**Screening crystals that contain carbon for a target maximum zone-centre phonon frequency without LO shift**

Question: which of 14 crystals that contain carbon has a maximum zone-centre phonon frequency without LO shift of 1911.31 cm⁻¹, within 60.00 cm⁻¹? The maximum zone-centre phonon frequency without LO shift is calculated for one candidate at a time with SevenNet-0 in SevenNet 0.13.0. Each candidate's mean atomic mass is already available:

```
candidate          mean atomic mass (u)
SiSn2CO8 (Cmmm)                    33.8
TaW2CN2 (Cm)                       98.1
Si8Pb5C (R3m)                      90.9
Hf3C2N (Immm)                      95.6
KAsCO (R3m)                        35.5
Zr4CN3 (C2/m)                      52.4
TiTa3Cr2C6 (P3)                    63.9
ZrVCN (P3m1)                       42.0
MgCdB4C4 (P2/m)                    22.8
Nb4P3C (Pmmm)                      59.6
Hf5AlSiC3 (R3m)                    98.4
Hf3WC4 (R-3m)                      95.9
Nb3Mo2C2N3 (Amm2)                  53.7
CrMoSe2C2 (P2/m)                   55.0
```

The choice of candidate relies on earlier results for crystals that contain carbon, in which a higher mean atomic mass mostly came with a lower maximum zone-centre phonon frequency without LO shift.

The first candidate, Hf3C2N, gives 567.90 cm⁻¹.

Since the value is below the target, SiSn2CO8 follows, with its lower mean atomic mass of 33.8 u. It gives 2297.50 cm⁻¹.

Straight-line estimate: mean atomic mass 47.6 u. Next: Zr4CN3, at 52.4 u. Result 549.01 cm⁻¹.

The last two results, joined by a straight line, place the target near a mean atomic mass of 37.9 u. Of the remaining candidates, KAsCO (35.5 u) is closest. Result 1943.22 cm⁻¹.

KAsCO meets the target with 1943.22 cm⁻¹, after four runs.